The maximum atomic spin moment of crystals that contain palladium and how to select by it

The task is to pick from 9 crystals that contain palladium the one whose maximum atomic spin moment comes within 0.090 μB of 1.709 μB. Calculations with PBEsol+SOC in VASP are run for one candidate at a time. The crystal structures used here had been relaxed beforehand with another method, PBEsol.

The table below lists, for each candidate, the density of states near the Fermi level obtained in earlier calculations.

| candidate | structure | DOS within 0.2 eV of the Fermi level (states/eV per atom) |
|---|---|---|
| Co6NiPd | Pmm2 | 0.97 |
| Fe2Ni3Pd3 | Pm | 1.05 |
| Co6PdRu | Pmm2 | 1.13 |
| FeCo2Pd | P4/mmm | 0.91 |
| VPd3 | I4/mmm | 0.84 |
| Mn2PdPt | Pmmm | 0.49 |
| CoPd | Pmma | 1.10 |
| MnInPd2 | Heusler | 0.47 |
| CoPdPtRu | Pmmm | 1.51 |

Earlier results for crystals that contain palladium show that density of states near the Fermi level and maximum atomic spin moment mostly move in opposite directions, so that a higher density of states near the Fermi level tends to go with a smaller value of maximum atomic spin moment. We use this to guide the choice among the candidates.

For MnInPd2, our first candidate, the result is 3.863 μB.

Since the result is too high, we choose Fe2Ni3Pd3, whose density of states near the Fermi level of 1.05 states/eV per atom is higher. The calculation gives 2.751 μB.

We are above the target and therefore move to a higher density of states near the Fermi level. For CoPdPtRu, at 1.51 states/eV per atom, we find 1.561 μB.

Since the result is too low, we choose Co6PdRu, whose density of states near the Fermi level of 1.13 states/eV per atom is lower. The calculation gives 1.654 μB.

This is the crystal we were looking for, and it took four runs to find it.